# The c-axis lattice thermal conductivity at 300 K of AlN (wurtzite) and the pressure needed to hit the target

To see where the c-axis lattice thermal conductivity at 300 K of AlN (wurtzite) comes to 300 W/(m K) within 3 W/(m K), I varied the pressure and calculated each case with PBEsol in GPAW 26.7.0. Of all the settings, only 0, 1.5, 3, 4.5 and 6 GPa are open to me for runs.

Starting at 0 GPa, I got a value of 284 W/(m K). The value from my first run was too low, and that run had used the last setting available in that direction. That left one side only, so I tried 1.5 GPa and got 300 W/(m K). This is close enough to 300 W/(m K), and the search ended with that run.